**SrSe (rock salt) and the strain along [001] under uniaxial stress needed for a target density**

At which strain along [001] under uniaxial stress does the density of SrSe (rock salt) reach 4.575 g/cm³, within 0.009 g/cm³? Calculations with PBE+D3(BJ) in CP2K answer this. We can compute the crystal only at -2.4, -1.2, 0, +1.2 and +2.4 %.

Starting at +2.4 %, we get 4.497 g/cm³. The current value is too low. It is known that stretching a crystal usually lowers its density, so the search shifts to +1.2 % and finds 4.539 g/cm³.

A linear estimate from the last two results points to about +0.2 %. We run the closest setting, 0 %, and get 4.581 g/cm³. That is within the tolerance, so the search stops here.